Finding the pressure at which AgAuPdBi (R-3m) has the desired lattice parameter c

For AgAuPdBi (R-3m), the pressure is sought at which the lattice parameter c equals 23.3587 Å to within 0.0600 Å. The calculations use PBE in the unnamed plane-wave code. The available settings are limited to 0, 5, 10 and 20 GPa, and no runs can be made at other values.

The initial run at 0 GPa gives a value of 23.7551 Å. The value obtained is too high. Physically, pressure usually shortens the lattice parameters. The search accordingly proceeds to 5 GPa, with a result of 23.3616 Å. This value meets the tolerance, and no further runs are needed.